Target: a minimum optical phonon frequency of 110.32 cm⁻¹ within 3.00 cm⁻¹. Candidates: 14 crystals of space group I4_1md. Calculations: MACE-MPA-0, MACE, one at a time. Bulk modulus of the candidates, from earlier calculations:

| candidate | bulk modulus (GPa) |
|---|---|
| TiMoN | 234.8 |
| TaAs | 199.6 |
| LaMgSi | 58.6 |
| NbP | 201.8 |
| IrSnO4 | 191.4 |
| HfVO4 | 198.1 |
| TiSiO4 | 244.2 |
| LaTiSi | 72.3 |
| VSiO4 | 247.8 |
| MnMoB2 | 240.3 |
| ReMoB2 | 385.3 |
| Ba2O3 | 57.2 |
| TiRuO4 | 218.7 |
| ScTaO4 | 191.8 |

Earlier results for crystals of space group I4_1md show that those with a higher bulk modulus mostly have a higher minimum optical phonon frequency. This guides the choice among the candidates.

1. Run 1, NbP: 138.67 cm⁻¹.
2. Since the last result is too high, the next candidate has a lower bulk modulus: IrSnO4, at 191.4 GPa, giving 100.18 cm⁻¹.
3. The result falls short of the target. Next: TaAs, whose bulk modulus is higher (199.6 GPa). Result: 112.48 cm⁻¹.

The result matches the target 110.32 cm⁻¹, so this is the crystal looked for. The search stops after three runs.